Which of these 10 crystals that contain indium has a Young's modulus of 301.5 GPa, within 9.0 GPa? We calculate the Young's modulus for one candidate at a time, using PET-OMAD-S in UPET.

Earlier calculations give us the formation energy of every candidate, listed here:

\begin{tabular}{lrr}
\hline
candidate & structure & formation energy (eV/atom) \\
\hline
InAg6Si & P4/mmm & 0.040 \\
AlGa2In3Sb6 & C222 & -0.087 \\
Al2Ga2InSb5 & Cm & -0.105 \\
Sc2AlInN4 & C2/m & -1.261 \\
AlInS3 & Cm & -0.793 \\
Ga3InSb3As & P3m1 & -0.109 \\
In2B2SbP3 & Cmm2 & 0.139 \\
InCuSe2 & I-42d & -0.403 \\
ScAlIn2N4 & Cmmm & -0.650 \\
InAs & rock salt & -0.059 \\
\hline
\end{tabular}

Earlier results for crystals that contain indium show that those with a higher formation energy mostly have a lower Young's modulus. We use this to guide our choice.

We begin with ScAlIn2N4, and the result is 274.7 GPa. The value is below the target. We move to a lower formation energy and pick AlInS3, with −0.793 eV/atom, which gives 74.9 GPa. AlInS3 moved us away from the target, which the rule of thumb did not predict. This shows that the formation energy is only part of the story. We continue the search. To bring the value up, we go to a crystal with a lower formation energy: Sc2AlInN4, at −1.261 eV/atom. This gives 300.4 GPa. That is the crystal we wanted. The search ends here.